### Matching a required formation energy across crystals of space group Pmmm

We sought to identify which of 13 crystals of space group Pmmm has a formation energy of −1.23 eV/atom, to within 0.10 eV/atom, by calculating the formation energy of one candidate at a time with SevenNet-l3i5 in SevenNet. Values of mean nearest-neighbour distance for each candidate, taken from earlier calculations, are listed below.

| candidate | mean nearest-neighbour distance (Å) |
|---|---|
| CoNi2Pt | 2.51 |
| CaCuSO | 2.26 |
| Ta2NbMoS8 | 2.43 |
| Al7Co4Ir | 2.41 |
| NiPdPt2 | 2.70 |
| TiCoNiIr | 2.60 |
| Zr2HfSiO8 | 1.98 |
| Pd2Pt2SiGe | 2.49 |
| MnFeNiPt | 2.60 |
| Fe3Ni8Au | 2.48 |
| CoNiPtRu | 2.58 |
| HfSiSn2O8 | 1.98 |
| BaSrHfTiO6 | 2.18 |

In previous work on crystals of space group Pmmm, crystals with a larger mean nearest-neighbour distance were found for the most part to have a higher formation energy. This observation informed the order in which candidates were examined.

1. For the first candidate, NiPdPt2, the calculation gave 0.00 eV/atom.
2. Since the value was too high, Ta2NbMoS8 was calculated next, its mean nearest-neighbour distance of 2.43 Å being smaller. The result was −0.75 eV/atom.
3. Fitting a straight line to the last two results suggests a mean nearest-neighbour distance of roughly 2.26 Å. CaCuSO, at 2.26 Å, is the closest of the candidates left and gave −1.19 eV/atom.

The calculation for CaCuSO gave −1.19 eV/atom, which satisfies the target of −1.23 eV/atom. In total, three runs were required.